# Finding the biaxial strain in the (001) plane that gives Ba2HfTiO6 (Fm-3m) a target volume per atom

Using PBEsol in the unnamed code, we looked for the biaxial strain in the (001) plane at which the volume per atom of Ba2HfTiO6 (Fm-3m) equals 13.202 Å³ to within 0.030 Å³. Because runs can only be done at -3, -2, -1 and 0 %, the question has to be settled at one of these settings.

A first run at 0 % comes out at 13.387 Å³. Our current value is too high. Physics points the way here: stretching a crystal usually gives it more volume. Following that, we moved to −2 % and obtained 13.024 Å³. Drawing a straight line through the last two results puts the target near −1.0 %, so we run at −1 %, the closest setting available, and get 13.204 Å³. This lies within the tolerance of the target, so the search ends here, after three runs.